This search looks for the biaxial strain in the (001) plane at which SiGeO4 (Cmmm) reaches a strain normal to the plane of −0.9 %, within 0.2 %. I ran the calculations with PBE in CP2K. Only the settings -3, -1.5, +1.5 and +3 % are open to me for calculations.

I started at −3 % and obtained 1.9 %.

The value so far is too high. Since a crystal that is stretched in a plane usually gets thinner across it, I moved to −1.5 %, which gave 0.9 %.

From a straight line through the last two runs I expected the target near +1.2 %. The run at +1.5 %, the nearest setting, gave −0.8 %.

The result lies within the tolerance of the target, so no further runs are needed.

Below I list the complete set of runs described so far, ordered as they were made.

| strain (%) | normal strain (%) |
|---|---|
| −3 | 1.9 |
| −1.5 | 0.9 |
| 1.5 | −0.8 |